### Tuning the density of Sr2HfTiO6 (Pmm2) by biaxial strain in the (010) plane

The aim here is to find the biaxial strain in the (010) plane at which Sr2HfTiO6 (Pmm2) has a density of 6.546 g/cm³, to within 0.020 g/cm³. The runs were done with PBEsol in VASP. Calculations are available only at the following settings: -1.5, 0, +1.5 and +3 %.

A first calculation at 0 % yields 6.400 g/cm³. The value so far is too low. Since stretching a crystal usually lowers its density, the next setting to try is −1.5 %, which gives 6.540 g/cm³. That meets the target within the tolerance, which ends the search after two runs.